## Finding the biaxial strain in the (001) plane that gives Ta3Al3N8 (Pm) a target mean nearest-neighbour distance

Target: a mean nearest-neighbour distance of 1.911 Å for Ta3Al3N8 (Pm), within 0.001 Å. The setting varied is biaxial strain in the (001) plane, and each run is carried out with MACE-MPA-0 in MACE 0.3.16. The permitted settings are fixed at -1.5, -0.75, 0, +0.75 and +1.5 %, and no other values can be requested.

A first calculation at 0 % returns 1.906 Å.

Because stretching a crystal usually moves its atoms apart and the current value is too low, the workflow selects +1.5 % as the next setting. It returns 1.911 Å. This meets the target of 1.911 Å within the tolerance, which concludes the search.